Question: at which biaxial strain in the (001) plane does the density of Ti2VWSi4 (Pmm2) reach 6.43 g/cm³, within 0.01 g/cm³? Answered by calculations with PBE in GPAW 26.7.0. The calculations can be done at -2.25, -1.5, -0.75 and 0 % and at no other settings.

Initial setting 0 %. Result: 6.33 g/cm³.
So far the value is too low. The next run uses -0.75 %, chosen because stretching a crystal usually lowers its density. It gives 6.37 g/cm³.
Same direction, further: run at -2.25 %, giving 6.43 g/cm³.
The target was 6.43 g/cm³, and this result is within tolerance. Done.